At which share of Ag replaced by Au does the density of Ag (fcc) reach 10.1 g/cm³, within 0.4 g/cm³? Calculations with PBE in VASP answer this. Calculations can be run only at the settings 0, 25, 50, 75 and 100 %, so the answer has to be taken from among these values.

Starting at 100 %, the calculation gives 18.2 g/cm³.
The search began at the edge of the available settings, where the result came out too high. This leaves one direction open, and the run with 50 % gives 14.2 g/cm³.
Moving on in the same direction, the next run at 0 % gives 10.1 g/cm³.
The result lies within the tolerance, and the search stops here.